**A search of films with (110) faces that contain oxygen for a specified ionisation energy**

This section identifies a crystal among 11 films with (110) faces that contain oxygen whose ionisation energy equals 6.4 eV within 0.1 eV. Each candidate is calculated in turn with PBEsol in the unnamed code.

We list the mean nearest-neighbour distance of all candidates, taken from earlier calculations, in the table below.

```
candidate       crystal structure    film  mean nearest-neighbour distance (Å)
MgO(110)                rock salt  11.9 Å                                 2.05
Y2Si2O7(110)                 C2/m  16.1 Å                                 1.74
Mg2As2O7(110)                C2/m  15.3 Å                                 1.75
YTaO4(110)                   C2/c   4.7 Å                                 1.93
MgZn4O5(110)               I4/mmm   6.4 Å                                 2.11
SiGeO4(110)                I4_1md   8.6 Å                                 1.77
V2Mn2O7(110)                 C2/m  10.0 Å                                 1.78
YPO4(110)                I4_1/amd   7.3 Å                                 1.67
Ba2FeBiO6(110)              Fm-3m   5.8 Å                                 1.99
MgVO3(110)                   Cmcm   9.3 Å                                 1.78
PaYO4(110)               I4_1/amd   3.8 Å                                 2.14
```

The choice of candidates follows a trend seen in earlier results for films with (110) faces that contain oxygen. In these, a larger mean nearest-neighbour distance usually comes with a lower ionisation energy.

Our first calculation, for MgZn4O5(110), gives 5.0 eV. The result lies below the target, which points to YTaO4(110) with its smaller mean nearest-neighbour distance of 1.93 Å. It yields 6.4 eV. The crystal thus meets the target of 6.4 eV, and no further candidate is needed.